A crystal with a set shear modulus, sought among crystals that contain nitrogen

A search is made among 11 crystals that contain nitrogen for a shear modulus of 37.6 GPa, within 5.0 GPa. One candidate at a time is calculated, with PET-OMAD-S+D3(BJ) in UPET.

The candidates and their formation energy, taken from earlier calculations:

| candidate | structure | formation energy (eV/atom) |
|---|---|---|
| Hf3Ge3N8 | P-6 | -0.8431 |
| Y3Sc2InN6 | P-3m1 | -1.7086 |
| AlGaIn4N6 | Pm | -0.3344 |
| ScAl3B4N8 | Pm | -1.1507 |
| Sc6AlN7 | R-3m | -2.1042 |
| LiAlSi2N4 | I-4 | -1.3977 |
| Si3Ge3N8 | R-3m | -0.8180 |
| Hf2SiN4 | I-42d | -1.5899 |
| Al4B3As6N | R3m | -0.0938 |
| AlGaInN3 | Cm | -0.7391 |
| Y2ScAlN4 | Cm | -1.7514 |

Earlier results for crystals that contain nitrogen show that those with a higher formation energy mostly have a lower shear modulus. This was used to guide the choice.

LiAlSi2N4 is calculated first. Its shear modulus comes out as 116.9 GPa. To bring the result down, AlGaIn4N6 is calculated next, with a higher formation energy of -0.3344 eV/atom. It gives 59.2 GPa. The result is too high, so a crystal with a higher formation energy is taken next: Al4B3As6N, with -0.0938 eV/atom. It gives 42.3 GPa. This crystal meets the target. The search was completed in three runs.